Which of 13 crystals of space group R3m that contain silicon has a Young's modulus of 135.60 GPa, within 8.00 GPa? To answer this, we calculate the Young's modulus with MACE-MPA-0 in MACE, one candidate at a time.

The following table shows the mean nearest-neighbour distance of the candidates, as found in earlier calculations.

| candidate | mean nearest-neighbour distance (Å) |
|---|---|
| TaSi7C8 | 1.917 |
| ZrNbSiN | 2.345 |
| NbVSiC | 2.229 |
| Si7GeSnC7 | 1.963 |
| Si4SnC5 | 1.918 |
| NbSiC2 | 1.983 |
| Mg3CdSiSnO8 | 1.908 |
| TiNbSiC | 2.283 |
| HfTaSiC | 2.346 |
| Co2Ni2PtSi10 | 2.328 |
| Si3GeC | 2.120 |
| Cu4SiP10 | 2.233 |
| TaAlSiC | 2.230 |

In earlier results for crystals of space group R3m that contain silicon, the mean nearest-neighbour distance and the Young's modulus have mostly moved in opposite directions, so that a larger mean nearest-neighbour distance usually means a lower Young's modulus. We follow this pattern when choosing the next candidate. The search starts with NbVSiC, which gives 175.18 GPa. Too high. Co2Ni2PtSi10, with a larger mean nearest-neighbour distance of 2.328 Å, comes next. It yields 131.71 GPa. With this result the search ends: this crystal is the one that was looked for.